At which pressure does KLaSn2O6 (P4/mmm) have a change in volume per atom of -4.0 %? Tolerance 0.2 %. Runs use r2SCAN in VASP 6.6.1. We can compute at 2.5, 5, 7.5 and 10 GPa and at no other settings.

Started at 5 GPa. Result: -2.7 %.

Too high. One run does not show which way to go. Second run at 7.5 GPa: -4.0 %.

Close enough to -4.0 %. Search done after two runs.